### Selecting among crystals of space group Imma by formation energy

Which of 13 crystals of space group Imma reaches a formation energy of -1.690 eV/atom, within 0.050 eV/atom? Candidates are calculated one after another with PBE+U in VASP 6.6.1. Candidates and their mean atomic mass, known beforehand:

| candidate | mean atomic mass (u) |
|---|---|
| CaLiFe2F7 | 27 |
| GaNiAg2F7 | 43 |
| RbVCdF6 | 40 |
| KMnNiF6 | 30 |
| GaFe2O4 | 35 |
| K2MnNiF7 | 30 |
| CsMnAlF6 | 37 |
| Na2MnCuF7 | 27 |
| GaFeBiO4 | 57 |
| KVNiF6 | 29 |
| KVW2O8 | 49 |
| LiScVO4 | 24 |
| Na2MnRhF7 | 31 |

For crystals of space group Imma, earlier results link a higher mean atomic mass to a higher formation energy in most cases. This trend guides which candidate comes next. The first candidate is CsMnAlF6, with a formation energy of -3.465 eV/atom. The result is below target. Next is GaFeBiO4, with a higher mean atomic mass of 57 u, giving -1.704 eV/atom. With this result inside the tolerance, this crystal is the answer. The search ends.